We look for the thickness of a film with (11-20) faces that gives LiGaO2 (R-3m) an electron affinity of 3.313 eV, to within 0.008 eV. Each run is a PBE calculation in CP2K. Each crystal structure was first relaxed with LDA, then used in these calculations. The choice of settings is fixed. Calculations can be done at 4.3, 5.8, 7.2 and 8.7 Å, and at no other values.

The search begins at 4.3 Å, with a result of 3.337 eV. The first run used the setting at one end of the range. Its result was too high. Only settings on one side remain, so 5.8 Å comes next. It gives 3.316 eV. Close enough. The target of 3.313 eV is reached, and the search ends after two runs.